## Selecting from crystals that contain lithium by band gap

Which of 13 crystals that contain lithium has a band gap of 7.948 eV, to within 0.200 eV? We calculate the band gap with HSE06@PBE in GPAW 26.7.0, one candidate at a time. We did not relax the structures with the same method: that step had already been done with PBEsol.

Before any calculation, we already know the mean atomic mass of each candidate, as listed below.

\begin{tabular}{lrr}
\hline
candidate & structure & mean atomic mass (u) \\
\hline
Na7LiO4 & P-43m & 19.32 \\
NaLi2Bi & Heusler & 61.46 \\
BaLi2MgP2O8 & P-3m1 & 26.10 \\
Li3Al2GaO6 & C2/m & 20.04 \\
K7LiS4 & P-43m & 34.07 \\
LiH2IO & Cmcm & 30.37 \\
Li2Ga2S3O & Pc & 33.19 \\
LiAgTe & half-Heusler & 80.80 \\
LiNbO3 & R3m & 29.57 \\
Li2TaNbO6 & R-3 & 38.37 \\
LiAlO2 & I4\_1/amd & 16.48 \\
Li4I2O & I4/mmm & 42.51 \\
Li4AgF5 & C2/m & 23.06 \\
\hline
\end{tabular}

For crystals that contain lithium, earlier results suggest that mean atomic mass and band gap mostly move in opposite directions. A candidate with a higher mean atomic mass is therefore likely to have a smaller band gap, and we choose accordingly.

We begin with Li3Al2GaO6, for which the calculation gives 6.990 eV. The result is below the target. We therefore try LiAlO2, with a lower mean atomic mass of 16.48 u, and obtain 7.982 eV. This is the crystal we were looking for, and the search ends here after two runs.